Selecting from crystals of space group I-4 by effective hole mass

Which of 10 crystals of space group I-4 has an effective hole mass of 1.709 mₑ, to within 0.100 mₑ? To answer this, the effective hole mass is calculated for one candidate at a time, with PBE in CP2K 2026.2. The calculations use structures that had previously been relaxed with PBEsol.

Earlier calculations give the minimum direct gap for every candidate, as set out in the following table.

\begin{tabular}{lr}
\hline
candidate & minimum direct gap (eV) \\
\hline
HfSiSn2O8 & 2.401 \\
AlGa4N5 & 2.205 \\
LiIn2AuSe4 & 0.342 \\
NaAuRe2O8 & 1.294 \\
BPSe4 & 1.518 \\
AlCuSn2P4 & 0.747 \\
Zn5Te4Se & 1.259 \\
AlGa4Sb5 & 0.381 \\
SnC5N8 & 1.280 \\
LiZnPO4 & 5.220 \\
\hline
\end{tabular}

Within crystals of space group I-4, earlier calculations suggest that a larger minimum direct gap usually comes with a larger effective hole mass. That tendency guides which candidate is tried next.

First, HfSiSn2O8 is calculated, giving 2.950 mₑ. That is too high, so the next candidate is a crystal with a smaller minimum direct gap: SnC5N8, whose minimum direct gap is 1.280 eV. It gives 1.701 mₑ. This crystal is therefore the one we were looking for, and no further candidates need checking.